Our question concerns Bi3Sb3Se4S2 (P3m1): which pressure yields a lattice parameter c of 21.69 Å within 0.05 Å? We proceed by running rev-vdW-DF2 calculations in VASP. Calculations are available only at 0, 1.5, 3 and 4.5 GPa, so the answer has to be one of these settings.

Starting at 1.5 GPa, we find 22.27 Å. Because pressure usually shortens the lattice parameters and the current value is too high, the search moves to 4.5 GPa. The result there is 21.70 Å. This lies within the tolerance, so 21.69 Å counts as reached after two runs in total.